The task is to find, among 17 crystals that contain silicon, one with a longitudinal speed of sound of 3.0 km/s within 0.2 km/s. Each candidate is calculated in turn with PBEsol in VASP 6.6.1. For all candidates, the mean atomic mass is given below:

| candidate | mean atomic mass (u) |
|---|---|
| ScHfNi4Si4 (Cmmm) | 57 |
| Ti2RuSi2 (P4/mbm) | 51 |
| Lu2Si2O7 (Fd-3m) | 47 |
| Si3Ge3N8 (C2) | 30 |
| Si5Sn (P2_1/m) | 43 |
| HfTiSi2S8 (I-4m2) | 45 |
| Si2PbC3 (P6_3mc) | 50 |
| SiGePb6O2 (P4/mmm) | 138 |
| TaBeSi (P6_3/mmc) | 73 |
| CaAlSiH (P3m1) | 24 |
| WSi (Cmmm) | 106 |
| Hf2Si (I4/mcm) | 128 |
| ZrSiC2 (P6_3mc) | 36 |
| Si3SnO8 (Pmmm) | 28 |
| TaSi2 (P6_222) | 79 |
| LaAlSi (I4_1md) | 65 |
| ZrSiN2O (Cc) | 33 |

Since earlier results for crystals that contain silicon mostly pair a higher mean atomic mass with a lower longitudinal speed of sound, this trend directs the search. Starting with TaBeSi, the result is 6.1 km/s. Too high. Next is SiGePb6O2, chosen for its higher mean atomic mass of 138 u, and it gives 3.1 km/s. The search therefore ends here, after two runs, with the crystal that reaches 3.0 km/s.